This problem asks for the pressure that brings the density of Sc2GaInO6 (P-6m2) to 5.18 g/cm³, within 0.01 g/cm³. Each run is a PBEsol calculation in VASP. Calculations can be carried out only at the following settings: 0, 1.5, 3 and 6 GPa.

The initial calculation at 3 GPa yields 5.23 g/cm³. It is known that pressure raises the density. As the value so far is too high, the next setting lies on the side this indicates, and the run at 1.5 GPa gives 5.18 g/cm³. The result agrees with the target of 5.18 g/cm³ within the tolerance, so the search is complete after two runs.